The question is which biaxial strain in the (100) plane brings the mean nearest-neighbour distance of ZnSiAs2 (I-42d) to 2.3703 Å, within 0.0010 Å. Calculations with PBEsol in VASP answer it. Runs are available only at -3, -2, -1 and 0 %.

At 0 % the result is 2.3874 Å. The last result was too high. Given that stretching a crystal usually moves its atoms apart, -2 % is chosen next. It yields 2.3700 Å. The target is 2.3703 Å, and this result is within tolerance. The search ends after two runs.